Among 10 crystals of three elements, we are looking for one with a band gap of 4.75 eV, within 0.20 eV. We compute the band gap for one crystal after another, using mBJ in VASP. Before any of this, the structures had already been relaxed with PBE. The table below gives the mean atomic mass of each candidate, which we know in advance.

```
candidate  structure  mean atomic mass (u)
K2LiSb          Cmcm                  51.7
YAl2N3          Immm                  30.8
AgBiSe2         R-3m                 118.7
TiZnO3           R-3                  32.2
MgZn2O3         Imm2                  33.8
GaInSb2          R3m                 107.0
Na2SO4          Fddd                  20.3
CdZnS2           R3m                  60.5
LuGaO3      P6_3/mmc                  58.5
Mg2SO         P4/mmm                  24.2
```

To choose the next candidate, we lean on earlier results for crystals of three elements, which show that those with a higher mean atomic mass mostly have a smaller band gap.

We start with MgZn2O3, and its band gap comes out as 3.21 eV.

With the value below the target, Na2SO4 is tried next for its lower mean atomic mass of 20.3 u. The result is 9.16 eV.

A straight line through the two latest results crosses the target at a mean atomic mass of about 30.3 u. So we pick YAl2N3, with 30.8 u, and get 2.30 eV.

The linear estimate from the last two results is a mean atomic mass of about 27.1 u. We take Mg2SO (24.2 u), the closest one left, and get 4.62 eV.

This is the one, so we stop the search here.